Among 13 crystals that contain gallium, we want one with a band gap of 1.1 eV, accepting a deviation of up to 0.1 eV. The candidates are run one by one with PBE in CP2K. The crystal structures were relaxed beforehand with PBEsol, a different method from the one used for these values. The candidates and their known mean atomic mass are listed in the table.

| candidate | structure | mean atomic mass (u) |
|---|---|---|
| Al3Ga2Sb5 | C2 | 83 |
| YAl3Ga2N6 | Cm | 33 |
| GaTlAsP | P3m1 | 95 |
| Ti2GaSeS2 | C2 | 51 |
| Ga2AsN | Cm | 57 |
| Al2GaInS6 | R3 | 43 |
| GaIn2As3 | Cm | 87 |
| Y5GaN6 | P-6m2 | 50 |
| GaIn6As7 | R3m | 92 |
| Ga3P2N | Cc | 48 |
| GaIn3SbAs3 | Pmm2 | 95 |
| TaGaC2 | P6_3mc | 69 |
| La2GaRuO6 | P4/mmm | 54 |

A useful guide comes from earlier results for crystals that contain gallium: where the mean atomic mass is higher, the band gap is mostly smaller.

A first run for GaIn6As7 yields 0.0 eV. Too low. We therefore moved to a lower mean atomic mass and took La2GaRuO6, with 54 u. It yields 0.0 eV. That is too low, so the next candidate should have a lower mean atomic mass. We chose YAl3Ga2N6, whose mean atomic mass is 33 u, and it gives 2.5 eV. The last two results define a straight line that reaches the target at a mean atomic mass of about 45 u. Among those left, Al2GaInS6 is closest (43 u), and its result is 1.5 eV. A straight line through the last two results puts the target at a mean atomic mass of about 47 u. Of the remaining candidates, Ga3P2N (48 u) comes nearest, and it gives 1.1 eV. The result lies close enough to 1.1 eV, which makes this crystal the one we wanted. The search ended after five runs.